### Tuning the mean nearest-neighbour distance of Mg5Zn5AgAu (Pm) by biaxial strain in the (010) plane

Objective: find the biaxial strain in the (010) plane at which the mean nearest-neighbour distance of Mg5Zn5AgAu (Pm) reaches 2.7516 Å within 0.0010 Å. Each run is a PET-MAD-S 1.6 calculation in UPET. Runs are available only at the following settings: -1.5, -1, -0.5 and 0 %.

At 0 %, the calculated value is 2.7591 Å. As stretching a crystal usually moves its atoms apart, a value that is too high indicates on which side to continue. The next run uses -1 % and yields 2.7445 Å. Assuming a linear dependence between the last two runs gives -0.51 %. The closest setting available, -0.5 %, yields 2.7517 Å. The tolerance is met. No further runs are made.